I looked for the pressure at which Cd4Te2SeS (Pm) has a density of 5.95 g/cm³, allowing 0.02 g/cm³ either way, and used r2SCAN+D3(BJ) in the unnamed code for every run. Runs can be done at 0, 1, 2 and 4 GPa and at no other setting.

At 0 GPa, the first run gave 5.55 g/cm³. The value so far is too low. Since pressure raises the density, I moved to 2 GPa, which gave 5.77 g/cm³. A linear estimate from the last two runs points to about 3.6 GPa. I used 4 GPa, the closest available setting, and it gave 5.96 g/cm³. Since this lies within the tolerance, no further runs were needed. The search took three runs in total.